The question was at which pressure the shortest interatomic distance of TaCo3 (Cu3Au type) would come to 2.522 Å, with a tolerance of 0.002 Å. Calculations with PBEsol in the unnamed plane-wave code were used to answer it. Calculations were possible only at -2, -1, 0, 0.3, 0.7, 1.5, 3, 5, 7.5 and 10 GPa, so the search was restricted to these settings.

A first run was made at 0 GPa. It gave 2.538 Å.

The next setting followed from physics: pressure usually brings the atoms closer together. As the value was too high, we ran 1.5 GPa, which gave 2.533 Å.

The last two runs, joined by a straight line, pointed to about 4.80 GPa. The next run was therefore made at 5 GPa, the nearest available setting, and gave 2.523 Å.

That result was close enough to 2.522 Å, so the search stopped after three runs.